# Biaxial strain in the (0001) plane required for a target volume per atom in In2S3 (R-3m)

This section finds, by r2SCAN+rVV10 calculations in VASP 6.6.1, the biaxial strain in the (0001) plane at which the volume per atom of In2S3 (R-3m) comes within 0.04 Å³ of 22.79 Å³. Calculations are available only at -1.5, -0.75, 0, +0.75 and +1.5 %.

Starting at -0.75 %, the value obtained is 22.24 Å³. The result is too low. The next setting, 0 %, was taken on the side indicated by the fact that stretching a crystal usually gives it more volume. It gave 22.44 Å³. By a linear estimate from the two latest runs, the target lies at about +1.31 %. The run is made at +1.5 %, the nearest possible setting, and gives 22.80 Å³. The deviation from the target 22.79 Å³ is within the tolerance, so the search stops here.